We search 9 copper-doped crystals that contain selenium for a maximum gap near the Fermi level of 1.162 eV, within 0.060 eV, running r2SCAN in the unnamed plane-wave code for one candidate at a time. For each candidate, the distance to the site's neighbours from earlier calculations is listed here.

| candidate | crystal structure | defect | mean distance to neighbours (Å) |
|---|---|---|---|
| Mg2ZnSe2S | Cmc2_1 | Cu-doped, cell of 48 atoms | 2.370 |
| CdAg2GeTe2Se2 | C2 | Cu-doped, cell of 32 atoms | 2.506 |
| ZnCdSeS | P3m1 | Cu-doped, cell of 36 atoms | 2.389 |
| Ag2HgSiTe2Se2 | C2 | Cu-doped, cell of 32 atoms | 2.564 |
| ZnCdTeSe | Cm | Cu-doped, cell of 24 atoms | 2.534 |
| MgZnSe2 | P3m1 | Cu-doped, cell of 36 atoms | 2.450 |
| MgCd2Se3 | Cmc2_1 | Cu-doped, cell of 24 atoms | 2.433 |
| CdSe | wurtzite | Cu-doped, cell of 36 atoms | 2.436 |
| BeCd3Se2S2 | Cmm2 | Cu-doped, cell of 32 atoms | 2.363 |

Among copper-doped crystals that contain selenium, a larger distance to the site's neighbours has mostly gone with a smaller maximum gap near the Fermi level in earlier results, and this guides which candidate we try.

We start with Cu-doped BeCd3Se2S2. Its maximum gap near the Fermi level comes out as 1.464 eV. The value is above the target. A larger distance to the site's neighbours is therefore sought, and Cu-doped ZnCdSeS (2.389 Å) is calculated next, giving 1.132 eV. The value is within the tolerance, so the search ends with this crystal after two runs.